Locating the biaxial strain in the (100) plane at which MgGeP2 (I-42d) reaches a set strain normal to the plane

We want the biaxial strain in the (100) plane at which MgGeP2 (I-42d) has a strain normal to the plane of 0.96 %, to within 0.20 %. The runs use HSE06 in the unnamed code. The available settings are -2, -1, +1 and +2 %. There are no runs at any other setting.

The first run is at +1 % and gives −0.98 %. We know that a crystal that is stretched in a plane usually gets thinner across it. With the current value too low, that points to −1 %, and the run there gives 0.97 %. That is within the tolerance, so the search stops here.